The aim is to find which of 8 crystals of space group Pmm2 that contain nitrogen has a density of states near the Fermi level of 0.510 states/eV per atom, within 0.020 states/eV per atom. The density of states near the Fermi level is calculated for one candidate at a time with r2SCAN in VASP. For each candidate, the volume per atom from earlier calculations is given below.

| candidate | volume per atom (Å³) |
|---|---|
| AlGaAsN | 16.061 |
| Ga4SbAs2N | 20.781 |
| HfTiNb2N4 | 10.594 |
| Ti2CN | 10.257 |
| AlGaSbN | 18.541 |
| AlAsPN | 15.614 |
| AlGaBiN | 19.494 |
| WMoN2 | 10.143 |

The candidates are crystals of space group Pmm2 that contain nitrogen. For such crystals of space group Pmm2 that contain nitrogen, earlier results link a larger volume per atom with a lower density of states near the Fermi level in most cases. The choice relies on this link.

1. Starting with AlGaSbN, the result is 0.294 states/eV per atom.
2. Since the value is below the target, a crystal with a smaller volume per atom is chosen next. This is AlGaAsN (16.061 Å³), which gives 0.086 states/eV per atom.
3. The value for AlGaAsN went the wrong way, which shows that volume per atom does not fully determine the result. The search continues. Since the value is below the target, a crystal with a smaller volume per atom is chosen next. This is WMoN2 (10.143 Å³), which gives 0.507 states/eV per atom.

This is within the tolerance. The search ends after three runs with this crystal.